**The biaxial strain in the (11-20) plane at which Mn4SiGe3 (R3) reaches the target strain normal to the plane**

At which biaxial strain in the (11-20) plane does the strain normal to the plane of Mn4SiGe3 (R3) reach 0.53 %, within 0.10 %? Calculations with PET-OMat-S in UPET are used to find out. Only the settings -3, -1.5, +1.5 and +3 % can be computed.

Starting at +3 %, the calculation returns -1.62 %. So far the result is too low. It is known that a crystal that is stretched in a plane usually gets thinner across it. The search therefore moves to -1.5 %, which gives 0.57 %. The search ends here, after two runs. The result is within the tolerance.